The task is to find which of 8 crystals of space group F-43m has a maximum atomic spin moment of 2.624 μB, within 0.100 μB. We calculate the maximum atomic spin moment one candidate at a time with PBEsol in FLEUR. We relax all structures with PBE before these calculations.

For each candidate, the density of states near the Fermi level is known from earlier calculations and appears in the following table.

| candidate | DOS within 0.2 eV of the Fermi level (states/eV per atom) |
|---|---|
| CoNi2Mo | 1.173 |
| MnCoNiSi | 0.919 |
| MnCoNiSn | 0.871 |
| GaNiPtRe | 1.213 |
| FeCoNi2 | 1.151 |
| Mn2FeCo | 1.112 |
| FeCoPd2 | 1.046 |
| MnCoNiGe | 0.940 |

Among crystals of space group F-43m, those with a higher density of states near the Fermi level mostly have a smaller maximum atomic spin moment, according to earlier results. We use this to choose the next candidate. The first calculation, for CoNi2Mo, returns a maximum atomic spin moment of 0.692 μB. The result falls short of the target. We move to a lower density of states near the Fermi level and take MnCoNiGe (0.940 states/eV per atom), which yields 3.231 μB. To bring the value down, we pick a crystal with a higher density of states near the Fermi level, FeCoPd2 at 1.046 states/eV per atom. It gives 3.049 μB. That is too high, so the next candidate has a higher density of states near the Fermi level: Mn2FeCo, at 1.112 states/eV per atom. It gives 2.578 μB. The result lies within the tolerance, so this is the crystal we look for, found after four runs.